The aim is to identify, among 11 crystals of space group Pm that contain phosphorus, a crystal whose transverse speed of sound is 3.08 km/s within 0.10 km/s. Candidates are calculated sequentially with PET-MAD-S 1.6, using UPET.

The candidates and their known mean atomic mass are listed below.

```
candidate  mean atomic mass (u)
Al5InAs5P                    55
TaNbAsP                      95
Ag6AsPSe8                    87
Al4Sb2AsP                    57
In4BiSbP2                   106
AlGaPN                       35
Al4SbAs2P                    51
In2AsP                       84
Al2Ga2P3N                    38
Al7GaP8                      32
GaAuAsP                      93
```

For crystals of space group Pm that contain phosphorus, earlier results indicate that the transverse speed of sound is mostly lower where the mean atomic mass is higher. This trend is used to select the next candidate.

The first candidate is GaAuAsP, with a calculated transverse speed of sound of 1.67 km/s. Since the value falls short of the target, the search moves to a lower mean atomic mass and takes Al5InAs5P (55 u). Its result is 3.11 km/s. The value is within the tolerance of the target, so this is the crystal that was looked for, and two runs were needed.